At what strain along [001] under uniaxial stress does the mean nearest-neighbour distance of Fe2CoNi8Pt (Amm2) reach 2.40 Å, within 0.01 Å? We answer this with EAM calculations in LAMMPS 22 Jul 2025. Keep the available settings in mind. They are -3.6, -2.4, -1.2 and 0 %, and nothing in between.

The first try is at -1.2 %, and it gives 2.45 Å.

The last value was too high. Since stretching a crystal usually moves its atoms apart, the right move is toward -3.6 %. The result there is 2.40 Å. The search ends here, after two runs, since this result meets the target within the tolerance.